This memo describes a search for the share of Nb replaced by Ta at which Nb3Sb (Pm-3n) has a formation energy of −0.15 eV/atom, within 0.01 eV/atom. Each run is a calculation with PBE in VASP 6.6.1. Calculations can be run only at the following settings: 0, 33.3, 66.7, 83.3 and 100 %.

We start at 100 %, which gives −0.09 eV/atom. The starting setting sat at the edge of what is available, and the value it produced is too high. That leaves only settings on one side. Running 66.7 % next gives −0.16 eV/atom. With this result inside the tolerance, the search for −0.15 eV/atom is complete after two runs. Interpolation between the runs puts the exact value of −0.15 eV/atom at about 71.5 %.